For AlP (wurtzite) we are looking for the thickness of a film with (11-20) faces that gives a band gap of 1.797 eV, with a tolerance of 0.007 eV. The calculations use LDA in GPAW. Before any of this, the structures had already been relaxed with r2SCAN. The settings we can run are 3.9, 7.7, 11.6 and 15.4 Å, and those are the only ones available to us.

First we try 7.7 Å. The result is 1.893 eV. The value is above the target, and one point doesn't show us the direction. A second run at 11.6 Å gives 1.813 eV. Closer, but not there yet. Going further, to 15.4 Å, gives 1.795 eV. That is within the tolerance, and the search stops after three runs.